# The biaxial strain in the (0001) plane at which LiO (P6_3/mmc) reaches a given volume per atom

This part of the data set asks at which biaxial strain in the (0001) plane the volume per atom of LiO (P6_3/mmc) reaches 8.025 Å³, within 0.020 Å³. The answer comes from calculations with PET-OMat-S in UPET. Calculations exist at -1.5, -0.75, 0, +0.75 and +1.5 %. Settings in between were not run.

A first run is made at 0 %. It gives 8.256 Å³. So far the value is too high. It is known that stretching a crystal usually gives it more volume. This points to -0.75 % as the next setting, and the run there gives 8.134 Å³. From a straight line through the last two points, the target lies at about -1.42 %. The run at -1.5 %, which is closest to that, gives 8.014 Å³. This is within the tolerance, and the search ends after three runs.